Calculations with PBEsol in GPAW are made for one candidate after another, to find which of 10 films with (010) faces that contain oxygen has a band gap of 2.006 eV within 0.100 eV. Values of mean nearest-neighbour distance from prior calculations are available for all candidates:

| candidate | crystal structure | film | mean nearest-neighbour distance (Å) |
|---|---|---|---|
| WMoO4(010) | Cmmm | 3.5 Å | 1.95 |
| Na3S2O4(010) | – | 8 Å, S at the surface | 1.76 |
| Y2Si2O7(010) | P2_1/c | 10.8 Å | 1.74 |
| HfTiO4(010) | P2_12_12 | 5.1 Å | 1.86 |
| TaAlO4(010) | C2/c | 15.0 Å | 1.85 |
| Pb2O3(010) | Cmcm | 22.2 Å | 2.23 |
| TiIrO4(010) | Cmmm | 6.5 Å | 1.90 |
| NbWO4(010) | Cmmm | 7.0 Å | 1.94 |
| MgZn2CdO4(010) | Amm2 | 11.8 Å | 1.94 |
| PbCO3(010) | Pnma | 7.7 Å | 1.52 |

For films with (010) faces that contain oxygen, previous results indicate that the band gap is mostly smaller where the mean nearest-neighbour distance is larger. Candidates are chosen accordingly.

The first candidate is TiIrO4(010), whose band gap comes out as 0.000 eV.

Since the result is too low, Y2Si2O7(010) is chosen next for its smaller mean nearest-neighbour distance of 1.74 Å. The result is 4.202 eV.

A linear estimate places the target at a mean nearest-neighbour distance of about 1.82 Å. Among the remaining candidates, TaAlO4(010) is nearest with 1.85 Å, and its result is 3.039 eV.

Since the result is too high, HfTiO4(010) is chosen next for its larger mean nearest-neighbour distance of 1.86 Å. The result is 3.013 eV.

The search ends here without a match. On the results so far and the rule guiding the search, the sought crystal should have a mean nearest-neighbour distance between 1.86 Å and 1.90 Å, but none of the untried candidates falls in that range. The nearest result was that of HfTiO4(010), at 3.013 eV.